The task is to pick, from 9 crystals of space group P6_3mc that contain tin, a crystal whose lattice parameter a is 4.4519 Å, give or take 0.0200 Å. Each candidate is calculated in turn with PET-OMAD-S, using UPET.

To guide the search, we can use the mean atomic mass, which is known for all candidates. Here it is:

```
candidate,mean atomic mass (u)
KSnBi,122
KSnAs,78
LuCuSn,119
YAuSn,135
SnC,65
NaSnAs,72
KSnP,63
CsSnP,94
NaSnSb,88
```

Earlier results for crystals of space group P6_3mc that contain tin show that those with a higher mean atomic mass mostly have a larger lattice parameter a as well. We can use this to guide our choice among the candidates. We begin the search with YAuSn. The result is 4.6371 Å. To bring the value down, a crystal with a lower mean atomic mass is needed. LuCuSn, with a mean atomic mass of 119 u, gives 4.4622 Å. This falls within the tolerance, so the search is complete after two runs, and this crystal is our answer.